### Controlling the mean nearest-neighbour distance of TiSi (Pnma) with the strain along [001] under uniaxial stress

For TiSi (Pnma), we look for the strain along [001] under uniaxial stress that brings the mean nearest-neighbour distance to 2.475 Å, allowing a tolerance of 0.001 Å. Each run is a MACE-MPA-0 calculation in MACE. Calculations can be run only at the settings -1, 0, +1 and +2 %.

A first run at 0 % gives a value of 2.456 Å. We know that stretching a crystal usually moves its atoms apart. With the current value too low, this points to +2 % as the next setting, and the run there gives 2.475 Å. This is within the tolerance, so the search ends here.